LaInN2 (P4/mmm): setting the volume per atom by pressure

This brief seeks the pressure that brings the volume per atom of LaInN2 (P4/mmm) to 15.522 Å³ within 0.060 Å³, using r2SCAN+rVV10 in VASP. The available settings are limited to 0, 3, 6 and 12 GPa.

The first run, at 0 GPa, gives 15.886 Å³.

So far the value is too high. It is known that pressure lowers the volume per atom. Accordingly, 3 GPa is tried next and gives 15.557 Å³.

That is close enough to 15.522 Å³, and the search finishes here.